**Finding the thickness of a film with (110) faces that gives Sc2AlN3 (I4/mmm) a set minimum direct gap**

This section looks at the minimum direct gap of Sc2AlN3 (I4/mmm). We look for the thickness of a film with (110) faces where it equals 1.84 eV, within 0.02 eV. All runs use r2SCANh in the unnamed plane-wave code. The relaxation of the structures was done beforehand, with PBE. The runs are limited to 4.4, 6.6, 8.8 and 11 Å.

The first run is at 11 Å. It gives 1.80 eV. The search started at one end of the range, and the result was too low. That leaves only the settings on one side. I chose 8.8 Å for the next run. The result was 1.85 eV. So the target of 1.84 eV is met within the tolerance. It took two runs.